The question is which of 12 films with (100) faces has an ionisation energy of 7.44 eV, within 0.20 eV. Candidates were calculated one after another with HSE06@PBE using GPAW 26.7.0. Prior to these calculations, the structures were relaxed with PBE.

The candidates are listed below together with their band gap, as determined in earlier calculations.

```
candidate      crystal structure    film  band gap (eV)
Ag2IBr(100)               P4/nmm   4.3 Å            3.1
LaAlO3(100)               I4/mcm  10.8 Å            5.5
YTaO4(100)                  P2_1   5.2 Å            4.7
Na5I2Cl3(100)               C2/m  12.3 Å            4.6
Rb2S3(100)                Cmc2_1  11.3 Å            2.4
SiO2(100)               P4_12_12   7.6 Å            7.5
Li2AgSb(100)                Cmcm  12.1 Å            0.7
InHO2(100)                Pmn2_1  13.3 Å            3.1
LiBeP(100)                P4/nmm   5.4 Å            1.5
SnSiO4(100)               Pmn2_1   9.0 Å            2.0
AlGaTeO6(100)            P-42_1m   9.1 Å            2.7
AlGaO3(100)                 C2/m  17.7 Å            4.8
```

Earlier results for films with (100) faces show that those with a larger band gap mostly have a higher ionisation energy. This relation was used to guide the choice of candidates.

1. The search was begun with AlGaO3(100), for which 8.20 eV was obtained.
2. Too high a result led to the choice of a crystal with a smaller band gap, namely Na5I2Cl3(100) (4.6 eV), which yielded 7.32 eV.

The result matches the target of 7.44 eV, and the search among the crystals was ended.